Exercise: find the share of Cl replaced by Br for which the lattice parameter a of ZrHfCl8 (P2) equals 6.5209 Å to within 0.0200 Å. We use PBE+D3(BJ), as implemented in VASP. The calculations are limited to the settings 0, 25, 50, 87.5 and 100 %.

The first run is at 25 %. It gives 6.2833 Å. The value falls short of the target. We do not yet know the direction of change, so a second run is made at 0 %. The result is 6.1932 Å. We draw a straight line through the last two results. It meets the target near 91 %. We run at 87.5 %, the closest setting, and get 6.4506 Å. That step was in the right direction, but too short. The next run is at 100 %. It yields 6.5209 Å. This lies within the tolerance, so we are done.